Target: a minimum direct gap of 0.755 eV ± 0.010 eV for MgSO (R3m). Setting varied: biaxial strain in the (0001) plane. Method: HSE06, run in VASP. The geometries come from a prior relaxation with PBEsol. The accessible settings are limited to -0.8, 0, +0.8 and +1.6 %.

The first run, at 0 %, gives 0.591 eV. Too low. With one run the direction is unknown, so a second run is made at +1.6 %. It gives 0.762 eV. The target 0.755 eV is met within the tolerance, and the search ends.